The question is which biaxial strain in the (001) plane gives BeO (P4_2/mnm) a density of 2.99 g/cm³, within 0.01 g/cm³. It is answered by calculations with PBEsol, carried out in VASP 6.6.1. Calculations are available only at the following settings: -2, -1, 0, +1 and +2 %.

At 0 %, the first run yields 2.90 g/cm³.

The next run uses -2 % and gives 2.99 g/cm³. This choice follows from the value so far being too low, since stretching a crystal usually lowers its density.

That is close enough to 2.99 g/cm³, and no further runs are made. In total two runs were needed.